## Finding the strain along [1-100] under uniaxial stress that gives BN (wurtzite) a target volume per atom

Using revPBE in Quantum ESPRESSO 7.5, the strain along [1-100] under uniaxial stress was adjusted from run to run to bring the volume per atom of BN (wurtzite) to 6.05 Å³, within 0.01 Å³. The available settings are limited to -2.4, -1.2, 0, +1.2 and +2.4 %.

The search begins at −2.4 %, which yields 5.88 Å³.

The current value is too low, and stretching a crystal usually gives it more volume. The search therefore continued with −1.2 %, which produced 5.94 Å³.

From a linear estimate the target should lie at roughly +1.0 %. The run is made at +1.2 %, the closest available setting, and returns 6.06 Å³.

The result falls within the tolerance, which completes the search.

Below is a complete list of the runs described in this section, in chronological order.

```
strain (%)  volume per atom (Å³)
−2.4                        5.88
−1.2                        5.94
1.2                         6.06
```